Among 8 crystals of space group Pmmm, a density of states near the Fermi level of 1.5 states/eV per atom, within 0.1 states/eV per atom, is sought. Each candidate is calculated in turn with optB86b-vdW in VASP. The mean atomic mass of each candidate is already known:

```
candidate   mean atomic mass (u)
Zn2NiPd                     74.0
NiPdPtRu                   115.3
FeNiPdPt                   104.0
CoNiPdPt                   104.8
Ti3TaSi4                    54.6
MnNiPdPt                   103.8
NiCuPdSn                    86.8
ZrTi2TaSi4                  60.0
```

For crystals of space group Pmmm, earlier results link a higher mean atomic mass to a higher density of states near the Fermi level in most cases. The choice follows this rule. The first candidate is MnNiPdPt, with a density of states near the Fermi level of 0.9 states/eV per atom. The result lies below the target, so CoNiPdPt is tried next, as its mean atomic mass is higher (104.8 u). It gives 1.4 states/eV per atom. This is within the tolerance, and the search stops at this crystal after two runs.